The search covers 15 crystals that contain selenium. Target: a volume per atom of 24.38 Å³, tolerance 0.30 Å³. Each candidate is calculated separately with MACE-MPA-0 in MACE. The table below gives the mean atomic mass of every candidate, which is known beforehand.

```
candidate	structure	mean atomic mass (u)
Li2CeYSe4	C2/m	69.85
Cr2TeSe	P-6m2	77.64
Cd2Hg2SeS3	P3m1	100.14
Zn2Pb2SeS3	P3m1	90.04
YInSeO	R3m	74.67
GaCd2AgSe2S2	Fmm2	78.06
Cd3Hg2Te3Se2	R3m	127.92
MgCd3Se4	P-43m	84.68
MgSnSeC	R3m	58.50
MgAg2GeSe4	I-4	78.57
Zn4TeSe2S	Pm	72.39
Cu6Te2Se3S	P3m1	75.45
LaTiSe2N	I2_12_12_1	71.75
ZnCd3Se2S2	Cm	78.08
LaLuSe3	Pnma	110.16
```

The choice of candidate follows a trend seen in earlier results for crystals that contain selenium. There, a higher mean atomic mass mostly comes with a larger volume per atom.

First run: MgAg2GeSe4, giving 26.69 Å³.

Since the value exceeds the target, Li2CeYSe4 is chosen next for its lower mean atomic mass of 69.85 u. Result: 24.37 Å³.

This crystal satisfies the requirement, so no further candidates are checked. Total: two runs.